## Selecting a crystal with a set band gap from crystals that contain zinc

Goal: a band gap of 1.20 eV, within 0.06 eV, among 15 crystals that contain zinc. One candidate per run, calculated with PBEsol in GPAW 26.7.0. From earlier calculations, the candidates have the following values of mean nearest-neighbour distance:

```
candidate            mean nearest-neighbour distance (Å)
Zn2AgAu (Heusler)                                  2.704
Zn2Al3InO8 (R-3m)                                  1.952
ZnPt (CsCl type)                                   2.626
Zn2CdS3 (I-4m2)                                    2.359
ZnCdSe2 (Cm)                                       2.490
Zn5TeSeS3 (C222)                                   2.380
CaMg2ZnCd2O6 (Cm)                                  2.024
Mg2ZnNiF8 (P-1)                                    1.996
Mg4ZnHgO6 (P-3m1)                                  2.139
ZnCdTe2 (P4/mmm)                                   2.917
CaZnSe2 (P3m1)                                     2.532
Zr5ZnPb3 (P6_3/mcm)                                2.851
ZnCd3Te4 (Pm-3m)                                   2.956
Zn2AuIrGe2 (R3m)                                   2.526
MgZn2 (P6_3/mmc)                                   2.683
```

Among crystals that contain zinc, earlier results show that a larger mean nearest-neighbour distance mostly goes with a smaller band gap. This guides the choice of candidates.

The first candidate is Zn2AgAu, with a band gap of 0.00 eV. This is too low, so the next candidate has a smaller mean nearest-neighbour distance: Mg4ZnHgO6, with 2.139 Å. It gives 1.22 eV. This is the crystal being looked for. The search ends after two runs.